Finding the pressure that gives La2SO2 (P-3m1) a chosen volume per atom

In this part I wanted to find out at which pressure the volume per atom of La2SO2 (P-3m1) reaches 19.405 Å³, within 0.070 Å³. To answer this I ran calculations with PBE in CP2K 2026.2. Only 0, 2, 4, 6 and 8 GPa could be used as settings in my runs.

For a starting point I chose 0 GPa. This gave 20.134 Å³. The value so far was too high. Since pressure lowers the volume per atom, I moved to 4 GPa, which gave 19.401 Å³. That is close enough to the target of 19.405 Å³, and the search ended after two runs.